Among 9 crystals that contain tin, we look for a formation energy of -0.518 eV/atom within 0.050 eV/atom, running PBE+D3(BJ) calculations in the unnamed plane-wave code for one candidate at a time.

The table below lists the mean atomic mass of each candidate, which is already known.

| candidate | structure | mean atomic mass (u) |
|---|---|---|
| Sn2SeS3 | P3m1 | 68.8 |
| PtSnSe4 | P-3m1 | 104.9 |
| Sn2TeS3 | Pm | 76.9 |
| MgSnO2 | Imma | 43.8 |
| SnTeS | R3m | 92.8 |
| VSnSe4 | P-3m1 | 80.9 |
| ZrHfSn4Se4S8 | Cm | 73.2 |
| VSnS4 | P-3m1 | 49.6 |
| MgZnSn2O4 | P4/nmm | 48.9 |

For crystals that contain tin, earlier results show that the formation energy mostly rises with the mean atomic mass, with a higher mean atomic mass giving a higher formation energy. This steers the search.

Our first calculation, for MgSnO2, yields a formation energy of -1.801 eV/atom. To bring the value up, we take VSnSe4, a crystal with a higher mean atomic mass of 80.9 u. The result is -0.439 eV/atom. A linear estimate from the last two results suggests a mean atomic mass of roughly 78.7 u. The closest remaining candidate is Sn2TeS3, with 76.9 u, whose calculation yielded -0.395 eV/atom. Against the rule of thumb, Sn2TeS3 takes us further from the target. The mean atomic mass is clearly not all that counts, and we go on. To bring the value down, we take Sn2SeS3, a crystal with a lower mean atomic mass of 68.8 u. The result is -0.492 eV/atom. This is the crystal in question, and the search ends after four runs.